Among 12 crystals that contain indium, one is sought whose formation energy equals -1.4224 eV/atom, to within 0.0800 eV/atom. Candidates are calculated one after another with r2SCAN, using GPAW 26.7.0.

The following table lists the candidates together with their mean atomic mass, which is already known.

| candidate | mean atomic mass (u) |
|---|---|
| Sc2InN3 (C2/m) | 41 |
| In3Ge2BiTe8 (Pm) | 123 |
| Al3In3WO12 (R3) | 42 |
| InNi3Pd3Sn (Pmm2) | 91 |
| CsRb3Li2In2Cl12 (R3m) | 53 |
| AlInSbN (P3m1) | 69 |
| In3Cu4Sn (Pmm2) | 90 |
| In2SbN (Pmn2_1) | 91 |
| InAuSe2 (R3m) | 117 |
| InFeO3 (R3c) | 44 |
| Sc2InBN4 (P3m1) | 34 |
| Al3In (Cu3Au type) | 49 |

Earlier results for crystals that contain indium show that those with a higher mean atomic mass mostly have a higher formation energy, and this tendency guides the choice of candidates. Starting with InAuSe2, the calculated formation energy amounts to -0.2162 eV/atom. The value lies above the target. The next candidate is therefore AlInSbN, with a lower mean atomic mass of 69 u, and its calculation yields -0.0874 eV/atom. Against the expectation from the rule of thumb, AlInSbN gives a value further from the target. The mean atomic mass is therefore not the sole factor, and the search proceeds. As the result is too high, Sc2InN3 is chosen next, its mean atomic mass of 41 u being lower. It produces -1.4010 eV/atom. This crystal is therefore the one sought, and the search concludes.